This section describes a search among 10 crystals that contain phosphorus for one whose effective hole mass equals 0.317 mₑ, within 0.009 mₑ. Each candidate is calculated individually with WC in GPAW. All calculations were performed on structures that had been relaxed beforehand with PBE. The following table gives the band gap of each candidate, taken from previous calculations.

| candidate | band gap (eV) |
|---|---|
| Al2Ga3InP6 (Pm) | 1.434 |
| AlGaSbP (I2_12_12_1) | 0.348 |
| Al5Sb2P3 (C2) | 1.149 |
| Ga3In2P5 (Imm2) | 0.808 |
| AlGaIn6P8 (P1) | 0.652 |
| Ga8SbP7 (Cm) | 0.375 |
| AlGa2InP4 (Cm) | 1.151 |
| Ga3InP4 (Cm) | 0.850 |
| Ga6BiPO14 (R3m) | 0.880 |
| Al8SbP7 (Cm) | 0.477 |

Earlier results for crystals that contain phosphorus show that those with a larger band gap mostly have a larger effective hole mass. This relation is used to guide the choice of candidates.

1. For AlGaSbP, the first crystal considered, the calculation gives 0.135 mₑ.
2. Being below the target, this result points to a crystal with a larger band gap. Ga8SbP7, whose band gap is 0.375 eV, gives 0.178 mₑ.
3. The value lies below the target. The search therefore moves to Al8SbP7, whose band gap of 0.477 eV is larger, and obtains 0.321 mₑ.

With this result the search is complete after three runs. The crystal matches 0.317 mₑ within the tolerance.